The aim is to find, among 12 crystals that contain zirconium, a crystal whose formation energy equals −3.563 eV/atom to within 0.100 eV/atom. Candidates are evaluated successively by PBEsol calculations with GPAW 26.7.0. The mean nearest-neighbour distance of each candidate, known from earlier calculations, is listed below.

| candidate | structure | mean nearest-neighbour distance (Å) |
|---|---|---|
| Zr10AlIn6Sn | P-31m | 2.8801 |
| ZrHfS4 | I4_1/a | 2.4853 |
| ZrTi2Pb3O9 | P4/mmm | 2.1282 |
| ZrHf3Re8 | P3m1 | 2.7242 |
| Zr3HfC4 | Pm-3m | 2.3259 |
| BaSrZr2O6 | Pmm2 | 2.2112 |
| ZrTiS4 | R-3m | 2.4823 |
| ZrVW | Imma | 2.7721 |
| ZrSnPb2O6 | P4mm | 2.1307 |
| Zr2TaNbSi4 | Pmmm | 2.6534 |
| Zr3HfO8 | P-42m | 2.0666 |
| ZrTi3Si8 | Pmm2 | 2.5092 |

The choice of the next candidate is informed by earlier results for crystals that contain zirconium, in which the formation energy tends to be higher where the mean nearest-neighbour distance is larger.

We begin with ZrHfS4, for which the formation energy comes out as −1.405 eV/atom. The result being too high, the search proceeds to Zr3HfO8, whose mean nearest-neighbour distance of 2.0666 Å is smaller. It returns −3.528 eV/atom. With this result, the desired crystal has been found after two runs in total.